The question is which of 11 crystals that contain nitrogen has a band gap of 4.468 eV, within 0.100 eV. The band gap is calculated with G0W0@PBEsol in VASP, one candidate at a time. The crystal structures had been relaxed with PBE before these calculations.

Already known for every crystal is the mean atomic mass, given in the table below.

| candidate | structure | mean atomic mass (u) |
|---|---|---|
| AlIn2N3 | P-3m1 | 50 |
| ScGaN2 | P3m1 | 36 |
| ScAl3N4 | P3m1 | 23 |
| Al3BN4 | P3m1 | 18 |
| ScAlN2 | P3m1 | 25 |
| ScAl2GaN4 | Pm | 28 |
| ScInN2 | P3m1 | 47 |
| ScBN2 | P3m1 | 21 |
| YGa4InN6 | Cm | 47 |
| Y3Sc2InN6 | P3m1 | 46 |
| GaAlN2 | P-4m2 | 31 |

Among crystals that contain nitrogen, a higher mean atomic mass mostly goes with a smaller band gap, at least in earlier results. That is a useful guide here.

A first run on YGa4InN6 yields 2.142 eV. Since the result is below the target, I picked ScAl2GaN4, with a lower mean atomic mass of 28 u, and got 4.034 eV. That is too low, so a crystal with a lower mean atomic mass comes next: ScAl3N4, whose mean atomic mass is 23 u. It gives 4.444 eV. With that, the search is over, since this crystal meets the target within tolerance.